**Determination of the biaxial strain in the (001) plane that sets the density of Cd2SeSO8 (Amm2)**

Target: a density of 4.55 g/cm³ for Cd2SeSO8 (Amm2), within 0.01 g/cm³. Variable: biaxial strain in the (001) plane. Method: PBE+D3(BJ) in CP2K. Runs are possible only at the following settings: -1.6, -0.8, 0, +0.8 and +1.6 %.

The search starts at -0.8 %, which gives 4.62 g/cm³.
0 % is chosen next because the value so far is too high and stretching a crystal usually lowers its density. It gives 4.59 g/cm³.
Fitting a straight line to the last two results puts the target near +1.07 %. The run is made at +0.8 %, the nearest available setting, and gives 4.56 g/cm³.
The value is within the tolerance. The search ends.